The target is a lattice parameter a of 3.584 Å for Li4BrCl3 (R-3m), with a tolerance of 0.010 Å. The setting varied is the pressure. Each run uses PET-OMat-S in UPET. Calculations could be carried out at 0, 2, 4 and 8 GPa and at no other settings.

We begin at 8 GPa. The result is 3.491 Å. The result so far is too low. It is known that pressure usually shortens the lattice parameters. The next run therefore uses 2 GPa. It gives 3.635 Å. Fitting a straight line to the last two runs points to about 4.1 GPa. We take 4 GPa as the nearest option. The result is 3.578 Å. This is close enough to the target value of 3.584 Å. The search therefore ends.